Here we search for one setting. What biaxial strain in the (0001) plane brings the mean nearest-neighbour distance of LuYN2 (P-3m1) to 2.4016 Å? We accept any result within 0.0020 Å. The runs use GPAW with PBEsol. The answer must come from the settings we can actually run. Those are -1.2, 0, +1.2 and +2.4 %, and only those.

Run one, at 0 %, gives 2.3855 Å.

So far the value is too low. Since stretching a crystal usually moves its atoms apart, the search moves to +2.4 %. That run gives 2.4153 Å.

Fit a straight line to the last two points. The target falls at roughly +1.3 %. So we run at +1.2 %, the nearest setting. We get 2.4003 Å.

This is close enough to the target of 2.4016 Å. We stop here.